For ZrRuN2 (R-3m), which biaxial strain in the (0001) plane gives a mean nearest-neighbour distance of 2.1463 Å, to within 0.0020 Å? Calculations with PET-OMAD-S+D3(BJ), run in UPET 0.3.1, will tell us. Calculations can only be run at the following settings: -2, -1, 0, +1 and +2 %.

The first calculation is made at 0 % and gives 2.1569 Å. Our value is too high. It is known that stretching a crystal usually moves its atoms apart, so the search continues with −2 %. This gives 2.1329 Å. A linear estimate from the last two runs puts the target at about −0.9 %. The nearest setting we can use is −1 %, giving 2.1453 Å. That is within the tolerance, so the search finishes after three runs.